### Crystals that contain hafnium: locating a target longitudinal speed of sound

Given 9 crystals that contain hafnium, we look for one whose longitudinal speed of sound equals 5.73 km/s within 0.10 km/s, calculating candidates one by one with PET-OMat-S in UPET. The table lists the mean nearest-neighbour distance of every candidate, taken from earlier calculations.

```
candidate    structure  mean nearest-neighbour distance (Å)
HfNi2      cubic Laves                                2.581
HfNiSiGe        P2_1/m                                2.444
ZrHf2MoN4         P3m1                                2.252
Hf5NbN6           C2/m                                2.234
Zr2HfTiN4       P4/mmm                                2.256
Zr3HfCu2          P2/m                                2.833
Hf2Cr3N5        I4/mmm                                2.064
HfSi5N8           R-3m                                1.853
HfAl3           I4/mmm                                2.830
```

The choice is guided by a trend seen in earlier results for crystals that contain hafnium: a larger mean nearest-neighbour distance mostly comes with a lower longitudinal speed of sound.

The first candidate is HfSi5N8. Its longitudinal speed of sound comes out as 9.61 km/s.

The value exceeds the target, so the choice moves to a larger mean nearest-neighbour distance. HfNi2 (2.581 Å) gives 4.72 km/s.

From the last two results, a linear estimate gives a mean nearest-neighbour distance of roughly 2.431 Å. Among the candidates left, HfNiSiGe is nearest with 2.444 Å. The result is 4.53 km/s.

The rule of thumb fails for HfNiSiGe: its result is further from the target. The mean nearest-neighbour distance does not account for everything, so the search goes on. To raise the value, a candidate with a smaller mean nearest-neighbour distance is taken: Hf5NbN6, at 2.234 Å. The result is 5.80 km/s.

Since this agrees with the target 5.73 km/s, the crystal sought has been found.